Selection of a crystal with a required Debye temperature from crystals that contain hafnium

The aim is to identify, among 11 crystals that contain hafnium, one whose Debye temperature equals 340.0 K within 10.0 K. Each candidate is calculated separately in UPET using PET-OMat-S.

For each candidate, the volume per atom is available from earlier work and appears in the table below.

| candidate | volume per atom (Å³) |
|---|---|
| HfNbSiC (R3m) | 15.0 |
| HfMo2CN2 (P3m1) | 10.8 |
| Hf4Co3Ni (Im-3m) | 15.7 |
| ZrHfTiN3 (I4mm) | 11.3 |
| HfVMo2O8 (C222) | 13.1 |
| ZrHf3CN (Amm2) | 16.1 |
| HfTi2CN2 (P-3m1) | 10.6 |
| HfPtSi2 (Pmn2_1) | 15.7 |
| HfTiN2 (P2/m) | 10.7 |
| HfTi2VO8 (P-1) | 11.1 |
| HfAlCu (half-Heusler) | 17.9 |

For crystals that contain hafnium, previous results show a tendency for the Debye temperature to be lower where the volume per atom is larger. This is used to guide the search.

The first candidate is ZrHfTiN3, whose Debye temperature comes out as 583.8 K.

Too high, so HfPtSi2 is tried next, with a larger volume per atom of 15.7 Å³. Its result is 280.3 K.

A straight line through the last two results puts the target at a volume per atom of about 14.8 Å³. Among the remaining candidates, HfNbSiC comes nearest, with 15.0 Å³, and it gives 312.2 K.

This lies below the target. With its smaller volume per atom of 13.1 Å³, HfVMo2O8 is calculated next and gives 332.3 K.

The deviation from the target is within the tolerance, which identifies this crystal as the one sought.